## Matching a target density within crystals that contain oxygen

Among 11 crystals that contain oxygen, you look for a density of 6.358 g/cm³, with a tolerance of 0.100 g/cm³. The calculations run one by one in MACE 0.3.16 with MACE-MPA-0+D3(BJ). The table gives the mean atomic mass, already known, for every candidate.

```
candidate,mean atomic mass (u)
Sr4ZrHf3O12 (P4/m),58
ZnAg2SiSO3 (Pc),49
ZnSn7O8 (I4mm),64
Mg3CdO4 (P-43m),31
NbIBrO (C2),79
Ge3SnO8 (C2/m),39
AlHO2 (Pnma),15
Mg4NbAlO8 (I-4),25
ScSn2BiO6 (Imm2),59
LaGaB2O6 (R3),33
VInO4 (Cmmm),38
```

For crystals that contain oxygen, previous calculations show that mean atomic mass and density mostly rise together. A higher mean atomic mass thus points to a higher density, and we choose accordingly.

The search begins with LaGaB2O6. The calculation yields a density of 4.598 g/cm³. The value is too low. Next is ScSn2BiO6, whose mean atomic mass of 59 u is higher, and the result is 6.374 g/cm³. That matches the target of 6.358 g/cm³, and the search ends after two runs.